### Finding the biaxial strain in the (100) plane that gives ZrSi2GeO8 (P2/m) a chosen in-plane stress

At what biaxial strain in the (100) plane does the in-plane stress of ZrSi2GeO8 (P2/m) reach 7.551 GPa, to within 0.800 GPa? We answer this with calculations using PBE in Quantum ESPRESSO. The choice is restricted to -2, -1, +1 and +2 %, since these are the only settings at which a run can be made.

The search opens with a run at +1 %, which gives 3.899 GPa. So far the value is too low. Physics gives a clear hint here: more stretching needs more tensile stress. Following that hint, we move to +2 % and obtain 7.694 GPa. That is close enough to the target of 7.551 GPa, so we stop. An exact value of 7.551 GPa would lie, by interpolation, at about +1.96 %.